### Adjusting biaxial strain in the (100) plane to reach a target in-plane stress in WMo (Cmmm)

Goal: find the biaxial strain in the (100) plane at which the in-plane stress of WMo (Cmmm) equals 5.0 GPa to within 1.0 GPa. Method: PBE calculations in SIESTA. Only the following settings can be used in a run: -2, -1, +1 and +2 %.

The first run, at -1 %, gives -5.6 GPa. At this point the result is too low. It is known that more stretching needs more tensile stress. Applying this, the next setting is +2 %, and the run gives 10.5 GPa. The linear estimate from the last two runs is about +1.0 %. At +1 %, the nearest available setting, the result is 5.4 GPa. This is within the tolerance, so the search ends.

For reference, the runs described so far are given below in the order of calculation.

| strain (%) | in-plane stress (GPa) |
|---|---|
| -1 | -5.6 |
| 2 | 10.5 |
| 1 | 5.4 |